At which share of Cl replaced by I does the Debye temperature of KCl (rock salt) come to 201 K, within 5 K? Calculations with r2SCAN in VASP answer this. Only the settings 0, 25, 50, 75 and 100 % can be run.

Starting at 100 %, the calculation gives 137 K. Result of the first run, made at an extreme setting: too low. This leaves settings on one side only. 50 % is run next and gives 171 K. Drawing a straight line through the last two points puts the target near 6 %. The run at 0 %, the closest available setting, gives 243 K. A straight line through the last two runs reaches the target at about 29 %. The nearest available setting is 25 %, which gives 199 K. The result meets the target of 201 K within tolerance. The search ends after four runs.

The runs are summarized below in the sequence in which they were carried out.

```
share replaced (%)  elastic Debye temperature (K)
100                                           137
50                                            171
0                                             243
25                                            199
```